# Control of the minimum direct gap of AlInCdO4 (R3m) through the pressure

At what pressure does the minimum direct gap of AlInCdO4 (R3m) come to 1.119 eV, within 0.004 eV? Calculations with PBE in SIESTA provide the answer. Only a fixed set of settings could be run, namely 0, 1.5, 3, 4.5 and 6 GPa.

The starting point was 0 GPa, where the value came out as 1.031 eV. Since the first result, taken at the outermost setting, was too low, only one direction was left to explore. The next run used 1.5 GPa and returned 1.055 eV. According to a linear estimate, the target lies at about 5.5 GPa. The run at 6 GPa, as close to this as the settings allow, gave 1.119 eV. This falls within the tolerance, and the search was complete.